The volume per atom of Hf3Nb2Mo3N8 (Pm) as a function of strain along [100] under uniaxial stress: locating a target value

At what strain along [100] under uniaxial stress does the volume per atom of Hf3Nb2Mo3N8 (Pm) reach 10.602 Å³, to within 0.010 Å³? We answer this with PBEsol calculations in Quantum ESPRESSO. Since calculations could be done at -1.5, 0, +1.5 and +3 % only, the question must be answered among these values.

We begin at 0 % and obtain 10.681 Å³. The value so far is too high. Since stretching a crystal usually gives it more volume, the next setting to try is -1.5 %, which gives 10.603 Å³. This lies within the tolerance, so 10.602 Å³ counts as reached after two runs in total.